This search goes through 9 crystals of four elements to find one with an effective hole mass of 1.73 mₑ within 0.05 mₑ. Candidates are calculated one by one using BLYP in VASP. The crystal structures had been relaxed with PBEsol before these calculations.

Here are the minimum direct gaps of the candidates, all from earlier calculations.

```
candidate            minimum direct gap (eV)
Sr2TiGeO6 (P-3m1)                      2.439
Zn2Al3InO8 (R-3m)                      3.166
NaLiGa2Se4 (C222_1)                    1.940
LiGaSeS (Pmn2_1)                       0.828
ScBAsP (R3m)                           0.893
Si3Ge3SnC (Cm)                         0.356
AlInCdO4 (R3m)                         1.292
ScZn2Al3O8 (R-3m)                      3.870
NaLiIn2Se4 (C222_1)                    1.512
```

Among crystals of four elements, a larger minimum direct gap mostly goes with a larger effective hole mass, according to earlier results. That helps us decide which candidate to try. For NaLiIn2Se4, the first crystal we try, the result is 0.60 mₑ. To bring the result up, we choose Zn2Al3InO8, whose minimum direct gap of 3.166 eV is larger. Its result is 1.81 mₑ. To bring the result down, we choose Sr2TiGeO6, whose minimum direct gap of 2.439 eV is smaller. Its result is 1.79 mₑ. Since the result is too high, the next candidate should have a smaller minimum direct gap. We take NaLiGa2Se4 (1.940 eV) and get 0.62 mₑ. After four runs, the search ends without a match. Going by the results so far and the rule we used to choose candidates, the crystal we want should have a minimum direct gap between 1.940 eV and 2.439 eV, but none of the untried candidates falls in that range. The closest result was the one for Sr2TiGeO6, at 1.79 mₑ.